We now ask which of 10 crystals that contain sulfur has a minimum direct gap of 0.38 eV, within 0.09 eV, calculating the minimum direct gap for one candidate at a time with rev-vdW-DF2 in VASP 6.6.1. The crystal structures used here had been relaxed beforehand with PBE. As a guide, the following table gives the known mean atomic mass of each candidate.

```
candidate   structure  mean atomic mass (u)
Na2Bi2SO3        Imm2                  68.0
Pb2SeS           R-3m                 131.4
Cd3SeS2          P3m1                  80.1
Zr3HfS8         I-42m                  59.1
MgZnPbS3         Imm2                  65.5
Hg2Pb2SeS3        R3m                 123.8
CsGaS2           C2/c                  66.7
Zn2SeS            R3m                  60.4
CdPbSeS           R3m                 107.7
RbKLa2S4         C2/m                  66.3
```

For crystals that contain sulfur, earlier results suggest that the mean atomic mass and the minimum direct gap tend to move in opposite directions: a higher mean atomic mass mostly comes with a smaller minimum direct gap. This helps us choose among the candidates.

For the first candidate, CdPbSeS, the minimum direct gap comes to 1.13 eV. Since the result is too high, Pb2SeS comes next. Its mean atomic mass of 131.4 u is higher. The calculation gives 0.42 eV. The result lies close enough to the target of 0.38 eV, and this crystal is therefore the one sought.